Among 16 crystals that contain aluminium, you look for a band gap of 8.333 eV, with a tolerance of 0.090 eV. The calculations run one by one in GPAW 26.7.0 with r2SCAN+D3(BJ). The crystal structures were relaxed with PBEsol before these calculations.

The table gives the mean atomic mass, already known, for every candidate.

```
candidate,mean atomic mass (u)
Al2Ga (C2/c),41.2
SrLiAlF6 (P312),26.2
Al4BiAs3 (P3m1),67.7
Al4As3P (P-43m),45.5
Al2Ga2As3P (Amm2),56.1
Al3InP4 (P-4m2),40.0
Li2AlAuAs2 (R3m),64.6
AlGaIn2As4 (P3m1),78.3
AlAs (rock salt),51.0
AlGaIn2N4 (P3m1),47.8
AlGa2As3 (Imm2),65.2
Al3InP4 (P-43m),40.0
AlCuS2 (I-42d),38.7
AlInSbAs (Pmm2),84.6
AlInAsP (Pmm2),61.9
AlGa3P4 (I-42m),45.0
```

Earlier results for crystals that contain aluminium show that a higher mean atomic mass mostly goes with a smaller band gap. We use this to choose the next candidate.

Al4BiAs3 comes first, with a band gap of 0.314 eV. That is too low, so the next candidate has a lower mean atomic mass: AlCuS2, with 38.7 u. It gives 2.256 eV. The value is too low. Next is SrLiAlF6, whose mean atomic mass of 26.2 u is lower, and the result is 8.336 eV. That matches the target of 8.333 eV, and the search ends after three runs.